Screening crystals of space group P6/mmm that contain phosphorus by their density

Our task is to find a crystal. It should have a density of 3.55 g/cm³, within 0.10 g/cm³. The candidates are 8 crystals of space group P6/mmm that contain phosphorus, and we calculate them one by one with PBE in VASP. The table below lists the mean atomic mass of every candidate. These values are already known.

```
candidate  mean atomic mass (u)
Lu2Si3P                    77.5
BP2                        24.3
BiSbP2                     98.2
TlPS4                      60.6
BaP                        84.2
Sc3B2P                     31.2
ScAl3P2                    31.3
TaHg2P3                   112.5
```

Earlier work on crystals of space group P6/mmm that contain phosphorus gives us a hint. If the mean atomic mass is higher, the density is mostly higher as well. We follow this hint when choosing.

1. We start with Sc3B2P. The calculation gives 2.90 g/cm³.
2. The value lies below the target. The next candidate should have a higher mean atomic mass. ScAl3P2 has 31.3 u, and it gives 3.05 g/cm³.
3. The target is higher than this. We move to a crystal with a higher mean atomic mass. That is TlPS4, at 60.6 u. The result is 4.84 g/cm³.

After three runs, the search has not found the crystal it was looking for. The search rule and the results so far both point to a mean atomic mass between 31.3 u and 60.6 u. We checked the remaining candidates against this range. None of them falls inside it. For comparison, the closest result was 3.05 g/cm³, for ScAl3P2.